Target: a density of 4.85 g/cm³, within 0.01 g/cm³, for RbZnF3 (cubic perovskite). Setting varied: biaxial strain in the (110) plane. Method: PBEsol in VASP 6.6.1. No setting other than -1, 0, +1 and +2 % can be run.

A first calculation at 0 % returns 4.97 g/cm³.

The value so far is too high. Since stretching a crystal usually lowers its density, the next run uses +2 %, which gives 4.85 g/cm³.

That result meets the target of 4.85 g/cm³ within the tolerance. The search stops after two runs.